Among 15 crystals of four elements, which has a mean nearest-neighbour distance of 2.488 Å? We accept a deviation of 0.050 Å. The mean nearest-neighbour distance comes from PBEsol calculations in GPAW, one candidate at a time. The mean atomic mass is already known for each candidate.

```
candidate            mean atomic mass (u)
CaSn2PbO6 (Fm-3m)                   58.07
SrTiRu6Si4 (P6/mmm)                 71.19
ZrHf2NbSe8 (P-4m2)                  97.74
ScGeSbTe4 (I-4m2)                  107.11
K2Na3CuSb2 (R3m)                    56.78
KPCO (R3m)                          24.52
LuScAl2Se6 (P2_1/c)                 74.77
LaYSc2O6 (I-42m)                    41.37
NaH2ClO (Cmcm)                      15.29
Cd4Te2SeS (P3m1)                   101.98
Li2Ga2InAs (P3m1)                   57.18
YAgTeS (R3m)                        89.11
Co2GeSeS2 (P2_1)                    55.60
AlIn7Sb5P3 (P3m1)                   95.78
NbCr2AlTe6 (R3)                     98.95
```

Earlier results on crystals of four elements show mean atomic mass and mean nearest-neighbour distance rising together in most cases. So a higher mean atomic mass points to a larger mean nearest-neighbour distance.

The first candidate is LaYSc2O6. Its mean nearest-neighbour distance comes out as 2.115 Å.

The value is too low. Next comes LuScAl2Se6, whose mean atomic mass is higher, at 74.77 u. It gives 2.499 Å.

This is the crystal we looked for.